The question for SrPt2 (cubic Laves) is at which share of Pt replaced by Pd its formation energy reaches −0.7067 eV/atom, within 0.0200 eV/atom. We answer it with r2SCAN calculations in VASP 6.6.1. The calculations can only be run at the following settings: 0, 25, 50, 75 and 100 %.

We start at 0 % and obtain −0.9456 eV/atom.

Since the first run, made at the end of the range, gave a value that was too low, every setting that could raise it lies on the same side. We take 25 % next and find −0.8841 eV/atom.

From a straight line through the two latest points, the target should lie near 97 %. The closest setting available, 100 %, yields −0.6654 eV/atom.

The linear estimate from the last two runs is about 86 %. The nearest available setting is 75 %, and there the value is −0.7438 eV/atom.

The search therefore ends without a setting that reaches the target within the tolerance. The results for 75 % and 100 %, which sit next to each other in the range, bracket the target of −0.7067 eV/atom, but both lie outside the tolerance. The best we can report is 75 %, with −0.7438 eV/atom, and a linear interpolation places the target at roughly 87 %.